For CaCdGeP2 (P6_3mc), we seek the strain along [11-20] under uniaxial stress that yields a uniaxial stress of -0.5 GPa to within 0.1 GPa, by means of PBEsol calculations in VASP. The settings considered here are limited to -2, -1, +1 and +2 %.

At +2 %, the first run returns 1.0 GPa. The result to date is too high. It is established that more stretching needs more tensile stress, so the search continues with -1 %, for which a value of -0.5 GPa is obtained. The result agrees with -0.5 GPa to within the tolerance, so the search ends here, after two runs in total.